## Finding a wanted change in volume per atom among rubidium-doped crystals

The task is to find, among 10 rubidium-doped crystals, a crystal whose change in volume per atom is 1.25 % to within 0.10 %. I run r2SCAN calculations in VASP for one candidate after another.

From earlier calculations I already know the distance to the site's neighbours of each candidate:

```
candidate,crystal structure,defect,mean distance to neighbours (Å)
K4HgP2,R-3m,"Rb-doped, cell of 28 atoms",3.696
CrAgSe2,R3m,"Rb-doped, cell of 28 atoms",3.042
K3NaCr2O8,P-3m1,"Rb-doped, cell of 28 atoms",2.693
K2SiF6,Fm-3m,"Rb-doped, cell of 36 atoms",2.916
KH,rock salt,"Rb-doped, cell of 32 atoms",2.907
SrAu2O4,I4_1/a,"Rb-doped, cell of 28 atoms",2.801
K3TaO8,I-42m,"Rb-doped, cell of 24 atoms",2.769
K2AuBr4,P4/mmm,"Rb-doped, cell of 28 atoms",3.484
CaClF,P4/nmm,"Rb-doped, cell of 24 atoms",2.719
K4ZnAsP,R3m,"Rb-doped, cell of 28 atoms",3.741
```

Earlier results for rubidium-doped crystals show that those with a larger distance to the site's neighbours mostly have a smaller change in volume per atom. I use this to guide my choice.

First I calculate Rb-doped CrAgSe2, which gives 4.11 %.

Too high, so the next candidate should have a larger distance to the site's neighbours. I pick Rb-doped K4HgP2, with 3.696 Å, which gives 0.85 %.

That is too low, so I turn to a crystal with a smaller distance to the site's neighbours: Rb-doped K2AuBr4, whose distance to the site's neighbours is 3.484 Å. It gives 1.33 %.

This crystal meets the requirement, so no further candidates need to be checked.